Finding the biaxial strain in the (001) plane that gives MgZn3O4 (I-42m) the wanted in-plane stress

For MgZn3O4 (I-42m), the in-plane stress should come to -1.58 GPa, within 0.20 GPa, and the task is to find the biaxial strain in the (001) plane that does this. Calculations are made with PET-OMAD-S in UPET 0.3.1. The calculations can be set up at -1.5, -0.75, +0.75 and +1.5 %, and at no other settings.

The run at -0.75 % comes out at -0.78 GPa. The value so far is too high. Since more stretching needs more tensile stress, the next run moves to -1.5 %, which gives -1.61 GPa. That is close enough to the target of -1.58 GPa, and the search stops after two runs. To reach exactly -1.58 GPa, the interpolation between runs suggests about -1.473 %.